Selecting among crystals of space group Fm-3m by elastic constant C11

This search covered 9 crystals of space group Fm-3m and sought an elastic constant C11 of 112 GPa, within 10 GPa. Each candidate was calculated individually with r2SCAN using VASP 6.6.1. Earlier calculations had provided the formation energy for every candidate, as summarised in the following table.

```
candidate  formation energy (eV/atom)
Ba2ZrTiO6                     -3.5553
HfTiCl6                       -1.8587
CaGe2PbO6                     -1.9819
Ba2HfTiO6                     -3.6015
NbAlPb2O6                     -2.4116
Cs2PdF6                       -2.3683
K2PtCl6                       -1.4432
Ca2NbAlO6                     -3.2927
Ba2WMoO6                      -2.6902
```

Earlier results for crystals of space group Fm-3m showed that those with a higher formation energy mostly had a lower elastic constant C11. This trend guided the choice of candidates. We began with CaGe2PbO6, which gave 330 GPa. As the result was too high, K2PtCl6 followed, with a higher formation energy of -1.4432 eV/atom. It gave 28 GPa. This result was too low, so a crystal with a lower formation energy was taken next: HfTiCl6, with -1.8587 eV/atom, gave 110 GPa. This value fell within the tolerance, so the crystal was accepted and the search was concluded.